Using UPET and PET-OMAD-S, we search for the strain along [110] under uniaxial stress at which Sn (diamond) reaches a volume per atom of 34.684 Å³ within 0.020 Å³. Calculations are available only at the following settings: -2.4, -1.6, -0.8 and 0 %.

Starting at −2.4 %, the calculation yields 34.443 Å³. The value so far is too low. Because stretching a crystal usually gives it more volume, the next setting should lie on the side this indicates, so we try −1.6 %. It gives 34.557 Å³. A straight line through the last two runs reaches the target at about −0.71 %. The nearest available setting is −0.8 %, which gives 34.675 Å³. Since this result is within the tolerance of the target, no further run is needed.